LDA calculations in CP2K, done one candidate at a time, are used to find which of 9 crystals of space group Pbcn has a density within 0.10 g/cm³ of 4.11 g/cm³. The table gives the known mean atomic mass of every candidate.

| candidate | mean atomic mass (u) |
|---|---|
| Sc2O3 | 27.58 |
| Al2O3 | 20.39 |
| In2O3 | 55.53 |
| La2O3 | 65.16 |
| Y2O3 | 45.16 |
| TiO2 | 26.62 |
| Mo2C | 67.97 |
| SnO2 | 50.24 |
| Ga2O3 | 37.49 |

Earlier results for crystals of space group Pbcn show that those with a higher mean atomic mass mostly have a higher density, and we use this to guide the choice. The search begins with Ga2O3, for which the density is 6.69 g/cm³. The result is too high. Going to a lower mean atomic mass leads us to Al2O3 (mean atomic mass 20.39 u), with a result of 4.17 g/cm³. The result is within the tolerance, so this is the crystal we were looking for.